# Determination of the pressure that gives ZrTaSiGe (Pmmm) a specified mean nearest-neighbour distance

Calculations with PBE in GPAW 26.7.0 are used to find the pressure at which the mean nearest-neighbour distance of ZrTaSiGe (Pmmm) comes to 2.650 Å, to within 0.003 Å. Calculations are available only at 0, 4, 8 and 12 GPa.

Starting at 0 GPa, the calculation gives 2.673 Å. The value obtained so far is too high. Since pressure usually brings the atoms closer together, the next setting is 4 GPa, which gives 2.656 Å. The result approached the target without reaching it, so the search continues in the same direction. At 8 GPa the value is 2.642 Å. Between the neighbouring settings 4 GPa and 8 GPa the result passes through 2.650 Å, but neither setting gives a value within the tolerance. The closest result, 2.656 Å, belongs to 4 GPa. A linear estimate places the target at about 5.7 GPa.